This memo tracks a search over 11 crystals that contain tellurium. Target effective hole mass: 1.240 mₑ, within 0.050 mₑ. Runs use r2SCAN in VASP 6.6.1, one crystal at a time. Before these calculations, the structures were relaxed with r2SCAN+rVV10.

Minimum direct gap for each candidate, known from earlier calculations:

| candidate | minimum direct gap (eV) |
|---|---|
| W3Te5Se (Cm) | 1.14 |
| As2Te2Se (R-3m) | 0.65 |
| Y2Ge2Te5 (P-3m1) | 1.03 |
| Ge2Bi2Te5 (P-3m1) | 0.81 |
| Ge2Sb4Te5Se3 (Cm) | 0.53 |
| GeBi3SbTe7 (P3m1) | 0.66 |
| ScGeBiTe4 (R3m) | 0.94 |
| GeBiSb3Te7 (P3m1) | 0.46 |
| GeSnSb4Te8 (C2/m) | 0.40 |
| Pb4Sb2Te2S5 (R-3m) | 0.47 |
| Ge3PbTe4 (Pm) | 0.76 |

Guide for the choice: among crystals that contain tellurium, a larger minimum direct gap has mostly come with a larger effective hole mass in earlier results. Run 1 is Pb4Sb2Te2S5. The effective hole mass comes out at 0.140 mₑ. Below target. Next candidate: Y2Ge2Te5, whose minimum direct gap is larger at 1.03 eV. Result: 0.591 mₑ. The result is below target. We move to a larger minimum direct gap and pick W3Te5Se (1.14 eV). Result: 1.236 mₑ. This is the crystal in question, and the search is done.